# Finding the biaxial strain in the (111) plane that gives CeO2 (fluorite) its wanted maximum zone-centre phonon frequency without LO shift

Which biaxial strain in the (111) plane gives CeO2 (fluorite) a maximum zone-centre phonon frequency without LO shift of 429.56 cm⁻¹, within 1.00 cm⁻¹, is the question here, and calculations with PBEsol in VASP settle it. We restrict the runs to -2, -1, 0, +1 and +2 %, and no intermediate settings are computed.

At 0 %, the first calculation yields 435.09 cm⁻¹. We need a second point to find the direction, as the result is too high. At -1 %, the calculation yields 440.94 cm⁻¹.

From the last two runs, a linear estimate gives about +0.9 %. The nearest setting we can use is +1 %, which yields 429.56 cm⁻¹. This is within the tolerance of the target value, so the search ends.

The table below lists every run described above, in the order in which it was made.

```
strain (%),"max. phonon at Γ, no LO shift (cm⁻¹)"
0,435.09
-1,440.94
1,429.56
```